A target defect formation energy among point defects in crystals that contain scandium

We now seek, among 13 point defects in crystals that contain scandium, a crystal with a defect formation energy of 1.9 eV, allowing 0.3 eV. The defect formation energy is obtained with MACE-MPA-0 in MACE for one candidate after another. We begin from the outward shift of the neighbours of the candidates, available from earlier calculations and listed below.

```
candidate   crystal structure                                                defect  mean outward shift of neighbours (Å)
ScTiN2                   R-3m                           N vacancy, cell of 27 atoms                                   0.1
ScInCu2O4                R-3m                   Cu-on-Sc antisite, cell of 32 atoms                                   0.0
ScBAs2                     Cm           Sc vacancy (12-fold site), cell of 35 atoms                                   0.1
ScGa2InSe6              P-3m1  Se vacancy (next to 1 Ga and 3 In), cell of 39 atoms                                  -0.4
ScSb                rock salt                          Sb vacancy, cell of 31 atoms                                   0.1
YSc2InN4                  R3m    N vacancy (next to 3 Sc and 3 Y), cell of 31 atoms                                   0.1
Y2Sc4O9                    R3      Sc-on-Y antisite (7-fold site), cell of 60 atoms                                  -0.1
YSc4GaN6                 P2/m            Sc vacancy (site 2 of 2), cell of 23 atoms                                   0.1
Sc2GaIn2N5                 Cm             N vacancy (site 2 of 5), cell of 29 atoms                                   0.0
Sc2O3                    R-3c                           O vacancy, cell of 39 atoms                                   0.2
ScZr2CN2                 P3m1                           C vacancy, cell of 23 atoms                                   0.1
YSc2GaN4                 Pmmm                          Sc vacancy, cell of 31 atoms                                   0.1
MgSc2Se4               spinel                          Mg vacancy, cell of 27 atoms                                   0.0
```

In earlier results for point defects in crystals that contain scandium, the crystals whose outward shift of the neighbours is larger mostly have a defect formation energy that is higher. This trend guides the choice.

For the N vacancy in YSc2InN4, the first candidate, the calculation gives a defect formation energy of 3.8 eV. This is too high, so the next candidate should have a smaller outward shift of the neighbours: the N vacancy in Sc2GaIn2N5, with an outward shift of the neighbours of 0.0 Å. It gives 1.8 eV. With this, the crystal that matches the target of 1.9 eV has been found.